# Locating the biaxial strain in the (0001) plane at which SiC (P3m1) attains a given band gap

For SiC (P3m1), the biaxial strain in the (0001) plane is sought at which the band gap equals 1.763 eV to within 0.010 eV. The calculations employ PBEsol and were run in the unnamed plane-wave code. It should be noted that results can be obtained only at 0, +1.2, +2.4 and +3.6 %.

The initial run was made at +3.6 % and produced 1.661 eV. The starting setting was the most extreme one available. Its value fell short of the target. Settings on the far side do not exist, so the search moved the other way. With +1.2 %, the value is 1.853 eV. On a straight-line estimate through the last two results, the target lies at about +2.3 %. The next run was therefore made at +2.4 %, the nearest possible setting, and gave 1.763 eV. This value agrees with the target of 1.763 eV within the tolerance, and the search ends here.

A summary of every run described above follows, listed in the order in which the runs were completed.

| strain (%) | band gap (eV) |
|---|---|
| 3.6 | 1.661 |
| 1.2 | 1.853 |
| 2.4 | 1.763 |